We look for the biaxial strain in the (001) plane that brings the volume per atom of GeO2 (Pccn) to 16.639 Å³, to within 0.020 Å³, with PBEsol calculations run in GPAW. Calculations are limited to the settings 0, +1.5, +3 and +4.5 %.

The run at +4.5 % comes first and returns 16.876 Å³. The current result is too high. Because stretching a crystal usually gives it more volume, the step goes to +3 %. It gives 16.652 Å³. That meets the target 16.639 Å³ within the tolerance. Search complete after two runs.